Among 10 films with (100) faces, we look for an ionisation energy of 6.1 eV, within 0.1 eV, and run r2SCAN in GPAW on one candidate at a time.

The following table collects the band gap of the candidates, taken from earlier calculations.

```
candidate	crystal structure	film	band gap (eV)
HfNbNO3(100)	P2_1	5.0 Å	2.71
NbVBi2O8(100)	I-4m2	11.1 Å	2.84
GaAlAs2(100)	Pmn2_1	6.0 Å	0.64
AlIn2SbAs2(100)	Imm2	4.4 Å	1.65
SiSn(100)	Imm2	6.3 Å, H-capped	1.59
GeO2(100)	rutile	4.4 Å	3.26
Li2InSbSe4(100)	I-4m2	11.1 Å	0.19
AlGa2Sb3(100)	I-4m2	6.6 Å	0.31
Al2GaSbAs2(100)	I-4m2	8.4 Å	1.10
SiGe3(100)	C2/m	19.5 Å, H-capped	0.90
```

The search draws on earlier results for films with (100) faces, in which the ionisation energy is mostly higher where the band gap is larger.

Our first calculation, on AlGa2Sb3(100), returns 5.0 eV. Too low. The next candidate, Al2GaSbAs2(100), has a larger band gap (1.10 eV) and yields 5.1 eV. Since the value lies below the target, we choose a larger band gap and calculate AlIn2SbAs2(100) (1.65 eV), which gives 5.3 eV. The result falls short of the target. We therefore pick HfNbNO3(100), whose band gap is larger at 2.71 eV, and obtain 7.2 eV. The search rule, applied to the results so far, puts the band gap of the wanted crystal between 1.65 eV and 2.71 eV. No remaining candidate has a band gap in that window, so the screening stops here. The nearest value comes from AlIn2SbAs2(100), with 5.3 eV.